The task is to find the uniaxial strain along x at which the band gap of LiCl (rock salt) reaches 5.94 eV, within 0.03 eV. PBE calculations in the unnamed plane-wave code provide the answer. The setup permits calculations at -4.98, -0.8, 0, +3.76 and +4.9 % and at no other settings.

A first calculation at 0 % returns 6.26 eV. The value exceeds the target. A single run gives no direction, so we try −0.8 % next and get 6.30 eV. A straight line through the last two runs reaches the target at about +6.40 %. The nearest available setting is +4.9 %, which gives 5.93 eV. That meets the target of 5.94 eV within the tolerance, and the search stops.

The following table collects all runs from this study in the order they were carried out.

```
strain (%)  band gap (eV)
0                    6.26
−0.8                 6.30
4.9                  5.93
```